## Selection of crystals that contain zinc by density

The question addressed here is which of 13 crystals that contain zinc has a density of 7.5 g/cm³, within 0.1 g/cm³. The density is calculated for one candidate at a time with PBE in SIESTA 5.4.2.

For all candidates, the mean atomic mass is available beforehand and appears in the table that follows.

| candidate | structure | mean atomic mass (u) |
|---|---|---|
| SrZnTeSe | R3m | 89.9 |
| La2Zn17 | R-3m | 73.1 |
| NaZn4Bi2 | R-3m | 100.4 |
| KYZn6P5 | I4mm | 51.9 |
| MgZnO2 | R3m | 30.4 |
| ZnSb4 | P2_1/c | 110.5 |
| MgZnAl4Se8 | F-43m | 59.2 |
| Zn3HgSeS3 | P3m1 | 71.5 |
| MgZn2CdO4 | I4/mmm | 41.4 |
| Li6Zn2Ir6GeSn | Fmm2 | 94.8 |
| ZnGeSn2P4 | I-4 | 62.4 |
| Zn2Cd2SeS3 | Pmm2 | 66.3 |
| ZnGeN2 | R3m | 41.5 |

In crystals that contain zinc, a higher mean atomic mass has usually been associated with a higher density. This observation, limited to crystals that contain zinc, guides the order in which candidates are examined. The initial candidate, MgZnO2, gives a value of 4.1 g/cm³. Since the value falls short of the target, the search turns to a crystal with a higher mean atomic mass, namely La2Zn17 (73.1 u). The result is 7.5 g/cm³. With this value the search is complete, as this crystal meets the requirement.